This search uses PBEsol in VASP to find the strain along [100] under uniaxial stress at which Si3Ge3Sn2 (Cm) reaches a density of 4.60 g/cm³ within 0.01 g/cm³. The available settings are -2, -1, 0, +1 and +2 %. Any answer therefore has to be one of these values.

We begin at -2 % and obtain 4.68 g/cm³.
The result so far is too high. Since stretching a crystal usually lowers its density, the next setting should lie on the side that corrects this, so we ran -1 %, which gave 4.65 g/cm³.
From a linear estimate based on the last two runs, about +0.7 % should reach the target. The closest setting available is +1 %, giving 4.59 g/cm³.
The value is within the tolerance, which completes the search after three runs.